The question was which of 9 lead-doped crystals that contain germanium had a change in volume per atom of 2.9 %, within 0.2 %. We calculated the change in volume per atom one candidate at a time, with PBE in GPAW 26.7.0.

Each candidate had a distance to the site's neighbours from previous calculations. These values are listed below.

```
candidate   crystal structure                                                               defect  mean distance to neighbours (Å)
LiGeB4                   Pmmm                                           Pb-doped, cell of 24 atoms                            2.782
SiGe                      R3m                                           Pb-doped, cell of 42 atoms                            2.636
PdIrGe                 P4/nmm                                           Pb-doped, cell of 24 atoms                            2.718
CaBe2Ge2               P4/nmm                                           Pb-doped, cell of 30 atoms                            2.576
InCuGeS4                  I-4                                           Pb-doped, cell of 35 atoms                            2.741
Li2CdSiGe2                R3m                                           Pb-doped, cell of 24 atoms                            3.109
Si2GeSn                    Pm  Pb-doped, +1.5% biaxial strain in the (010) plane, cell of 32 atoms                            2.674
MoSiGe                   I4mm                                           Pb-doped, cell of 27 atoms                            2.790
In2Ge2O7                Fd-3m                                           Pb-doped, cell of 44 atoms                            2.288
```

Earlier results for lead-doped crystals that contain germanium showed a pattern. Those with a larger distance to the site's neighbours mostly had a larger change in volume per atom. This guided the choice.

First came Pb-doped LiGeB4. Its change in volume per atom was 7.6 %. That was too high. So a crystal with a smaller distance to the site's neighbours came next: Pb-doped In2Ge2O7, with 2.288 Å. It gave 1.4 %. The value fell short, so we moved to a larger distance to the site's neighbours. Pb-doped CaBe2Ge2, at 2.576 Å, gave 2.9 %. This crystal met the target of 2.9 %. The search ended.